**CePd2Si2 (I4/mmm): finding the biaxial strain in the (001) plane that gives the wanted mean nearest-neighbour distance**

The question is at what biaxial strain in the (001) plane the mean nearest-neighbour distance of CePd2Si2 (I4/mmm) reaches 2.536 Å, to within 0.001 Å. It is answered by calculations with PBEsol in VASP. The set-up allows -2.4, -1.6, -0.8 and 0 % only, so any answer has to come from one of these.

We begin at 0 %, which gives 2.546 Å. Because stretching a crystal usually moves its atoms apart, and the current value is too high, -0.8 % is the setting to try next. It gives 2.540 Å. By a linear estimate the target sits at about -1.33 %, so the next run is at the nearest available setting, -1.6 %. Result: 2.535 Å. That is within the tolerance of the target, so the search stops here after three runs.

All runs so far, in the order they were made:

| strain (%) | mean nearest-neighbour distance (Å) |
|---|---|
| 0 | 2.546 |
| -0.8 | 2.540 |
| -1.6 | 2.535 |